**A search over biaxial strain in the (001) plane for a target density in HfTi5Sn4 (P4/m)**

At which biaxial strain in the (001) plane does HfTi5Sn4 (P4/m) reach a density of 7.527 g/cm³, within 0.004 g/cm³? We determine this by MACE-MPA-0 calculations with MACE. No settings other than -0.75, 0, +0.75 and +1.5 % can be used for a run.

At +1.5 %, the first calculation gives 7.498 g/cm³. Known from physics: stretching a crystal usually lowers its density. With the current value too low, the search moves to 0 % and obtains 7.557 g/cm³. Drawing a straight line through the last two results, we expect the target near +0.76 %. The closest setting we can use is +0.75 %. It gives 7.529 g/cm³. At +0.75 %, with 7.529 g/cm³, the target of 7.527 g/cm³ is met after three runs.